## Finding a wanted effective electron mass among crystals that contain silicon

I sought, among 10 crystals that contain silicon, a crystal with an effective electron mass of 0.35 mₑ within 0.03 mₑ. The effective electron mass was computed with PBE in SIESTA, one candidate at a time. The geometries come from an earlier relaxation with PBEsol. For each candidate I already have the band gap from previous calculations, which the following table lists.

| candidate | structure | band gap (eV) |
|---|---|---|
| HfSiO4 | P2_1 | 2.8 |
| SiC | wurtzite | 2.3 |
| YAlSi2O7 | C2 | 5.0 |
| ScAlSi2O7 | C2 | 4.7 |
| Si2PbN4 | P2_1/m | 1.0 |
| SiO2 | P6_222 | 5.7 |
| Hf4Si2GeSnO16 | P-4m2 | 3.7 |
| SiGeO4 | C222_1 | 4.1 |
| Si5PbN8 | Pm | 1.8 |
| Si2Ge3Sn | I-4m2 | 0.3 |

To choose among the candidates, I rely on a trend seen in earlier results for crystals that contain silicon: where the band gap is larger, the effective electron mass is mostly larger as well.

A first calculation, for Hf4Si2GeSnO16, gives 0.70 mₑ.

This is too high, so I turned to a crystal with a smaller band gap: SiC, whose band gap is 2.3 eV. It gives 0.36 mₑ.

This is the crystal I was looking for, so the search ends here, after two runs.